# Screening crystals of space group P6_3/mmc by minimum direct gap

Which of 8 crystals of space group P6_3/mmc has a minimum direct gap of 2.295 eV, within 0.050 eV? To answer this, optB86b-vdW calculations in VASP were run for one candidate at a time. The geometries came from an earlier relaxation with r2SCAN.

Each candidate's mean atomic mass was available in advance and is tabulated here.

```
candidate  mean atomic mass (u)
PbTe                     167.40
SnTe                     123.16
AlInCd2O5                 49.62
NaLiSe2                   46.97
NaLiO2                    15.48
GeTe                     100.11
Zn2AlInO5                 39.17
NaLiS2                    23.51
```

For crystals of space group P6_3/mmc, earlier results indicated that the minimum direct gap was mostly smaller when the mean atomic mass was higher. Candidates were picked on that basis.

For NaLiSe2, the first candidate, the result was 0.544 eV.

Below target, so the search moved to a lower mean atomic mass: NaLiO2 (15.48 u) gave 2.316 eV.

This crystal met the target, so the search stopped here.